Which of the crystals of space group P4/nmm that contain fluorine has the lattice parameter a we want

We have 12 crystals of space group P4/nmm that contain fluorine and want the one whose lattice parameter a is 4.035 Å, within 0.030 Å. Each candidate gets its own PBE calculation in Quantum ESPRESSO 7.5, one after another.

We already know the mean atomic mass of all the candidates:

```
candidate  mean atomic mass (u)
BaIF                      94.41
SrZnPF                    50.74
BaZnNF                    58.93
BaClF                     63.93
SrZnSbF                   73.44
SrAgSeF                   73.36
BaBrF                     78.74
SrBrF                     62.17
LaOF                      57.97
SrZnNF                    46.50
CaClF                     31.51
SrClF                     47.36
```

Earlier results for crystals of space group P4/nmm that contain fluorine show that a higher mean atomic mass mostly goes with a larger lattice parameter a, and we use that to pick the next candidate.

Our first pick is BaIF. It comes out at 4.660 Å. The value lies above the target. A crystal with a lower mean atomic mass should help, so LaOF (57.97 u) is next, giving 4.032 Å. With that result, close to 4.035 Å, this crystal is the one the search was looking for.